### Strain along [001] under uniaxial stress and the mean nearest-neighbour distance of TiAl (P4/mmm)

At which strain along [001] under uniaxial stress does the mean nearest-neighbour distance of TiAl (P4/mmm) reach 2.7558 Å, within 0.0010 Å? LDA calculations in GPAW are used to find out. Runs are available only at -1, -0.5, 0, +0.5 and +1 %.

Run 1 at +0.5 %: 2.7612 Å. This is too high, and one run does not show which way to go, so a second run is made at −0.5 %. It gives 2.7711 Å.

A linear estimate from the last two runs puts the target near +1.05 %. The closest setting available is +1 %, and it yields 2.7564 Å. This meets the target of 2.7558 Å within the allowed deviation. No further runs are needed.